Among 10 crystals that contain nickel, one with a degree of spin polarisation near the Fermi level of 34.9 % to within 2.0 % is sought. Each candidate in turn is calculated with PBE in VASP. Before these calculations, the structures were relaxed with LDA.

The following table gives the known mean atomic mass of every candidate.

\begin{tabular}{lr}
\hline
candidate & mean atomic mass (u) \\
\hline
FeNiPt2Si2 (R-3m) & 93.5 \\
Mn2FeNi3 (Cmmm) & 57.0 \\
Fe3NiPdPt (P3m1) & 88.0 \\
Fe3NiPtRu (P3m1) & 87.1 \\
FeNiB2 (Amm2) & 34.0 \\
MnFe3NiPt (P3m1) & 79.4 \\
CoNiPt2Si2 (R-3m) & 94.0 \\
Fe3CoNiPt (P3m1) & 80.0 \\
FeCo2Ni (P4/mmm) & 58.1 \\
NiPd (R-3m) & 82.6 \\
\hline
\end{tabular}

Among crystals that contain nickel, a higher mean atomic mass has mostly gone together with a higher degree of spin polarisation near the Fermi level in earlier results, and the choice of candidates follows this trend. The first candidate is Fe3NiPtRu, whose degree of spin polarisation near the Fermi level comes out as 28.8 %. To raise the value, a crystal with a higher mean atomic mass is needed. FeNiPt2Si2, with 93.5 u, gives 34.0 %. The value matches 34.9 % within the tolerance, so this is the crystal sought.